### Crystals that contain gallium screened for a wanted minimum direct gap

The aim was to find, among 15 crystals that contain gallium, a crystal with a minimum direct gap of 0.31 eV within 0.06 eV. Calculations used PBEsol+D3 in SIESTA, one candidate after another. The candidates and their mean nearest-neighbour distance, taken from earlier calculations, are given below.

| candidate | structure | mean nearest-neighbour distance (Å) |
|---|---|---|
| Ga4Se3S | P3m1 | 2.42 |
| AlGa3As2P2 | Amm2 | 2.39 |
| GaS | P6_3/mmc | 2.34 |
| Ga4SeS3 | Cm | 2.36 |
| GaIn2P3 | I-4m2 | 2.46 |
| Ga6SbAs2P3 | Cm | 2.39 |
| GaInN2 | P3m1 | 2.00 |
| AlGa3P4 | P-4m2 | 2.36 |
| Ga4Se3S | R3m | 2.43 |
| GaN | wurtzite | 1.95 |
| Al2Ga3P5 | R3m | 2.36 |
| AlGaCu2Se4 | I-4 | 2.40 |
| Al2Ga2Se3S | P3m1 | 2.43 |
| GaIn3Se3S | P3m1 | 2.58 |
| MgGaInO4 | R3m | 1.99 |

Earlier results for crystals that contain gallium show that those with a larger mean nearest-neighbour distance mostly have a smaller minimum direct gap. We used this to guide the choice.

The first calculation, for Ga4Se3S (P3m1), gives 0.88 eV. The result exceeds the target. GaIn3Se3S, with its larger mean nearest-neighbour distance of 2.58 Å, gives 0.33 eV. Its value matches 0.31 eV within the tolerance, so this crystal is the one we looked for.